**The density of crystals of space group R3m and the choice of a candidate**

Calculations with LDA in CP2K, made for one candidate at a time, are to find which of 14 crystals of space group R3m has a density of 5.00 g/cm³, within 0.10 g/cm³.

The search can draw on the mean atomic mass of each candidate, already known and given in the table below.

```json
[
  {"candidate": "Al4GaAs5", "mean atomic mass (u)": 55.23},
  {"candidate": "Si7Sn", "mean atomic mass (u)": 39.41},
  {"candidate": "Al3In2P4N", "mean atomic mass (u)": 44.85},
  {"candidate": "ZnS", "mean atomic mass (u)": 48.72},
  {"candidate": "GaBiTeSe2", "mean atomic mass (u)": 112.85},
  {"candidate": "Si3C", "mean atomic mass (u)": 24.07},
  {"candidate": "Ga3Sb2As2N3", "mean atomic mass (u)": 64.46},
  {"candidate": "Al2GaIn2N5", "mean atomic mass (u)": 42.34},
  {"candidate": "In2PBr", "mean atomic mass (u)": 85.13},
  {"candidate": "GaS", "mean atomic mass (u)": 50.89},
  {"candidate": "YSc2In2N5", "mean atomic mass (u)": 47.85},
  {"candidate": "Al2SeS", "mean atomic mass (u)": 41.25},
  {"candidate": "InAlN2", "mean atomic mass (u)": 42.45},
  {"candidate": "NaGaTeSe", "mean atomic mass (u)": 74.82}
]
```

Among crystals of space group R3m, a higher mean atomic mass has mostly gone together with a higher density in earlier results, and the choice of candidates follows this trend.

The first candidate is Ga3Sb2As2N3, whose density comes out as 6.57 g/cm³.

This is too high, so a crystal with a lower mean atomic mass comes next: Si7Sn, with a mean atomic mass of 39.41 u. It gives 3.11 g/cm³.

A straight line through the last two results suggests a mean atomic mass near 53.09 u. Al4GaAs5, at 55.23 u, is the nearest remaining candidate and yields 4.11 g/cm³.

Taken together, the results and the rule that guided the search place the wanted crystal at a mean atomic mass between 55.23 u and 64.46 u. None of the candidates not yet computed falls in this interval, so the search ends without a match. The closest result is that of Al4GaAs5, at 4.11 g/cm³.